This section searches 9 crystals of space group P4/mmm that contain ruthenium for a Fermi velocity of 6.657 ×10⁵ m/s within 0.100 ×10⁵ m/s. Each candidate is calculated in turn with LDA in SIESTA 5.4.2. The calculations start from crystal structures relaxed with PBE. The mean atomic mass of each candidate is already known and appears in the following table.

| candidate | mean atomic mass (u) |
|---|---|
| TiNbRu2 | 86 |
| IrRu | 147 |
| TaCo2Ru | 100 |
| Fe2PdRu | 80 |
| RuMo | 99 |
| TaRuC2 | 77 |
| Co2IrRu | 103 |
| TiTaRu2 | 108 |
| Ti2AlRu | 56 |

For crystals of space group P4/mmm that contain ruthenium, earlier results link a higher mean atomic mass to a mostly higher Fermi velocity, and the search relies on this link.

The search starts at Ti2AlRu, whose Fermi velocity is 2.137 ×10⁵ m/s. The result is too low. A higher mean atomic mass points to IrRu, with 147 u, and the calculation gives 6.688 ×10⁵ m/s. This crystal is the one the search looks for, so it ends here.